Using PBE+D3(BJ) in SIESTA, we calculate the effective hole mass of 9 crystals that contain indium, one at a time, until we find one at 0.12 mₑ within 0.01 mₑ. The table below gives the band gap for each candidate, taken from earlier calculations.

| candidate | band gap (eV) |
|---|---|
| Ga2In4Se5S (Cm) | 0.5 |
| Al3GaIn4Se4S4 (Pm) | 1.2 |
| AlGa9In2Se12 (P31m) | 0.9 |
| GaInSe2 (Pmn2_1) | 0.4 |
| Al2Ga2InSb5 (Imm2) | 0.4 |
| Al2In3As3P2 (R3m) | 0.6 |
| Al3In3Se4S2 (Cm) | 1.1 |
| ZnIn2S4 (spinel) | 1.4 |
| In4Se3S (Cm) | 0.3 |

For crystals that contain indium, earlier results point to a simple trend: the band gap and the effective hole mass tend to rise together, so a larger band gap mostly means a larger effective hole mass. That trend guides our choice.

1. Our first calculation is for ZnIn2S4, with a result of 0.92 mₑ.
2. Too high. The next candidate should have a smaller band gap, so we pick In4Se3S, with 0.3 eV, and get 0.12 mₑ.

This crystal matches the target of 0.12 mₑ, so the search ends after two runs.